**Matching a required minimum direct gap within crystals of space group P3m1**

For 11 crystals of space group P3m1, the minimum direct gap is computed one by one with revPBE using FLEUR MaX-R8.1, until a value of 0.28 eV within 0.06 eV is found. Prior to these calculations, all structures were relaxed using PBE. Each candidate is listed with its mean atomic mass, which is known beforehand.

| candidate | mean atomic mass (u) |
|---|---|
| Sr3GeSe | 82.89 |
| Al3As2P | 43.63 |
| La2YAlO6 | 48.97 |
| CaGaGeH | 45.86 |
| InAlN2 | 42.45 |
| Sr3SnSe | 92.11 |
| Sr3SiSe | 73.98 |
| ZnCdSeS | 72.21 |
| CdHgS2 | 94.28 |
| Zn2CdHgS4 | 71.50 |
| TiSiC2 | 24.99 |

The choice is guided by earlier results for crystals of space group P3m1, in which the minimum direct gap is mostly smaller where the mean atomic mass is higher.

The first candidate is Sr3GeSe, and its minimum direct gap comes out as 0.71 eV. The value exceeds the target. Next, CdHgS2 is chosen for its higher mean atomic mass (94.28 u), and 0.29 eV is obtained. Accordingly, CdHgS2 is the crystal sought, its value of 0.29 eV meeting the target of 0.28 eV.